You wanted to know what share of Li replaced by Na brings the mean nearest-neighbour distance of Li2O (antifluorite) to 2.117 Å, give or take 0.020 Å. I ran PBEsol calculations in VASP to find out. I should mention that I'm limited to 0, 25, 50, 87.5 and 100 %, and runs at any other setting aren't possible.

The first run, at 87.5 %, gave 2.329 Å.

Too high, then, though from one point there's no telling which way to go. I therefore did a second run at 25 %, which came out at 2.130 Å. That falls within the tolerance, so no further runs were needed.